## Target band gap for Na3CuI4 (P-43m): search over share of Na replaced by Ag

Goal: a band gap of 2.1 eV for Na3CuI4 (P-43m), within 0.1 eV, by varying the share of Na replaced by Ag. All runs use PBE in the unnamed plane-wave code. Calculations can be run at 0, 33.3, 66.7 and 100 % and at no other settings.

A first run at 33.3 % yields 1.8 eV. This is too low, and one run does not show which way to go, so a second run is made at 0 %. It gives 2.1 eV. That is close enough to 2.1 eV, and no further runs are made.